# Matching a chosen longitudinal speed of sound among crystals of space group Pmc2_1: a worked exercise

The task is to find, among 10 crystals of space group Pmc2_1, a crystal with a longitudinal speed of sound of 5.2 km/s, within 0.2 km/s. The longitudinal speed of sound is computed for one candidate after another, using PBEsol in VASP 6.6.1. We already know the mean nearest-neighbour distance for every candidate from earlier calculations. They are collected in the following table.

| candidate | mean nearest-neighbour distance (Å) |
|---|---|
| NiPtSiGe | 2.34 |
| AlGaPN | 2.04 |
| B2PN | 1.69 |
| AlBAsN | 1.80 |
| Zn2TeSe | 2.49 |
| AlTlPN | 2.11 |
| ScInN2 | 2.11 |
| Al2PN | 2.03 |
| GaInN2 | 2.00 |
| InAlN2 | 1.96 |

Among crystals of space group Pmc2_1, a larger mean nearest-neighbour distance mostly goes with a lower longitudinal speed of sound. This is known from earlier results. It helps us choose the next candidate.

A first calculation for AlGaPN yields a longitudinal speed of sound of 7.4 km/s. The last result lies above the target. We pick NiPtSiGe, since its mean nearest-neighbour distance of 2.34 Å is larger. Its result is 5.1 km/s. That is close enough to 5.2 km/s. This crystal is our answer.